### Dependence of the minimum direct gap of ScInN2 (R-3m) on biaxial strain in the (0001) plane

The biaxial strain in the (0001) plane is varied until the calculated minimum direct gap of ScInN2 (R-3m) comes within 0.020 eV of 2.563 eV. All runs use WC in GPAW. The admissible settings for a run are limited to -0.75, 0, +0.75 and +1.5 %.

The search begins at +0.75 %, where the result is 2.441 eV. Since the value is too low and its dependence on the setting is not yet known, a further run is made at +1.5 %. It gives 2.317 eV.

The straight line through the two most recent points crosses the target at about +0.01 %. A run at 0 %, the nearest available setting, gives 2.558 eV. This satisfies the tolerance. In total the search comprised three runs.